Among 15 crystals that contain aluminium, one with a transverse speed of sound of 3.3 km/s, within 0.1 km/s, was sought. The transverse speed of sound was calculated for one candidate at a time with the unnamed plane-wave code at the PBEsol level. Values of volume per atom from earlier calculations are collected below for all candidates.

| candidate | structure | volume per atom (Å³) |
|---|---|---|
| AlPSe2S2 | C2 | 23.8 |
| Al5Mo | R32 | 15.2 |
| AlGa3PN3 | Cm | 13.1 |
| Al2Co | CdI2 type | 13.3 |
| AlGa4InP6 | R3 | 21.0 |
| MgZrAl2O6 | P4/mmm | 9.5 |
| Al2Ga3Sb4As | Imm2 | 27.5 |
| Al4CdAs4Se | R3m | 23.7 |
| NbAl6W | P4/mmm | 15.3 |
| AlGa4InAs3P3 | P1 | 22.2 |
| AlGaBi2 | R3m | 31.9 |
| YSc2Al2N5 | R-3m | 10.6 |
| Al2InN3 | P-3m1 | 9.7 |
| AlGa3As2P2 | Pm | 21.4 |
| Al2Ga4PN5 | C2 | 12.4 |

For crystals that contain aluminium, it was found earlier that the transverse speed of sound is mostly lower where the volume per atom is larger. This trend is used in selecting candidates. For AlGa3PN3, calculated first, the result was 4.1 km/s. Since the last result was too high, a candidate with a larger volume per atom was taken. For NbAl6W (15.3 Å³), 3.9 km/s was obtained. Drawing a straight line through the previous two results pointed to a volume per atom of about 21.9 Å³. Among those left, AlGa4InAs3P3 (22.2 Å³) was closest. Its result was 3.0 km/s. A linear estimate from the last two results indicated a volume per atom of about 19.9 Å³. The nearest remaining candidate, AlGa4InP6 (21.0 Å³), yielded 3.4 km/s. This crystal is therefore the one that was sought, and the search is ended.